The task for Zn2NiO3 (P-3m1) is to find the biaxial strain in the (0001) plane that brings its density to 6.80 g/cm³, within 0.01 g/cm³, using PBE calculations in the unnamed code. Of all possible settings, only -3, -2, -1 and 0 % can be used in a run.

Run 1, at 0 %, comes out at 6.65 g/cm³.
Because stretching a crystal usually lowers its density, a value that is too low means stepping toward −2 %. Result: 6.80 g/cm³.
That is within tolerance, so the search stops here.